I want to find which of the 9 crystals of three elements reaches an effective electron mass of 1.2 mₑ, within 0.1 mₑ. To answer this I calculate one candidate at a time with PBEsol+D3(BJ) in SIESTA 5.4.2. Before these calculations, all structures had been relaxed with r2SCAN. The candidates and their band gaps, taken from earlier calculations, are listed below.

<table>
<tr><th>candidate</th><th>structure</th><th>band gap (eV)</th></tr>
<tr><td>CsBiF6</td><td>R-3</td><td>2.94</td></tr>
<tr><td>Cd4HgS5</td><td>R3m</td><td>0.64</td></tr>
<tr><td>ZnGeN2</td><td>Pna2_1</td><td>1.96</td></tr>
<tr><td>Al3Ga5C6</td><td>Pm</td><td>0.56</td></tr>
<tr><td>Na3SbS4</td><td>I-43m</td><td>1.86</td></tr>
<tr><td>Ga5As4P</td><td>Cm</td><td>0.79</td></tr>
<tr><td>Si2SnN4</td><td>P2_1/m</td><td>2.29</td></tr>
<tr><td>Si7SnC8</td><td>P3m1</td><td>0.71</td></tr>
<tr><td>AlIn3N4</td><td>Pm</td><td>0.46</td></tr>
</table>

Earlier results for crystals of three elements show that those with a larger band gap mostly have a larger effective electron mass. I used this to guide the choice.

The first calculation, for AlIn3N4, gives an effective electron mass of 0.1 mₑ. Since the result is below the target, I picked a crystal with a larger band gap: CsBiF6, at 2.94 eV. It gives 1.2 mₑ. The result meets the target value 1.2 mₑ, so this is the crystal I was looking for.